### How the biaxial strain in its plane must be set to reach the wanted mean nearest-neighbour distance in Pt3Te2Se4 (single layer)

We seek the biaxial strain in its plane at which Pt3Te2Se4 (single layer) has a mean nearest-neighbour distance of 2.583 Å (tolerance 0.001 Å). The mean nearest-neighbour distance is calculated with PET-OMat-S, using UPET. The runs are restricted to -1, 0, +1 and +2 %, and no other settings are available.

The first run, at 0 %, gives 2.592 Å. The value so far is too high. Since stretching a crystal usually moves its atoms apart, the next setting to try is -1 %, which gives 2.583 Å. That is close enough to the target, so we stop here.